The aim is to find the biaxial strain in the (001) plane that brings the volume per atom of Sr3Hf2O7 (I4/mmm) to 14.55 Å³, within 0.03 Å³. This is done by a sequence of calculations with r2SCAN in the unnamed plane-wave code. The settings open to calculation are restricted to -1.6, -0.8, 0, +0.8 and +1.6 %.

A value of 14.87 Å³ results from the first run, at +0.8 %. Because the current result is too high and stretching a crystal usually gives it more volume, the search proceeds to 0 %. The value found there is 14.70 Å³. If the last two runs are joined by a straight line, the target is reached at about −0.71 %. The nearest setting that can be used is −0.8 %, where the value is 14.53 Å³. The tolerance is thereby met, and no further runs are needed.